Among 10 crystals that contain tin, one with a minimum direct gap of 1.56 eV (tolerance 0.08 eV) is sought. Candidates are calculated one after the other with HSEsol in VASP. The crystal structures used here had been relaxed beforehand with rev-vdW-DF2. Each candidate's mean atomic mass, which is known beforehand, is given below.

```
candidate,structure,mean atomic mass (u)
GeSnO2,Cm,55.8
Zr2Sn2Se7S,P3m1,83.7
SnPbO3,P4mm,74.8
ZrPt2SnS8,P2,71.4
SnSe,Pnma,98.8
SnBiSbTe4,R3m,137.1
GeSnS4,P-3m1,53.3
Sn2SeS,Pmn2_1,87.1
SrSnI2Br2,R3m,103.3
HgSnS2,R3m,95.9
```

Since earlier results for crystals that contain tin show that a higher mean atomic mass mostly goes with a smaller minimum direct gap, the mean atomic mass serves as a guide in this search. Starting with SnPbO3, we obtain a minimum direct gap of 3.53 eV. This is too high, so a crystal with a higher mean atomic mass is next: SnBiSbTe4, whose mean atomic mass is 137.1 u. It gives 0.44 eV. This is too low, so a crystal with a lower mean atomic mass is next: SrSnI2Br2, whose mean atomic mass is 103.3 u. It gives 2.92 eV. The search ends here without a match. Based on the results so far and the rule that guided the search, the wanted crystal should have a mean atomic mass between 103.3 u and 137.1 u, but none of the untried candidates falls in that range. The closest result came from SnBiSbTe4, at 0.44 eV.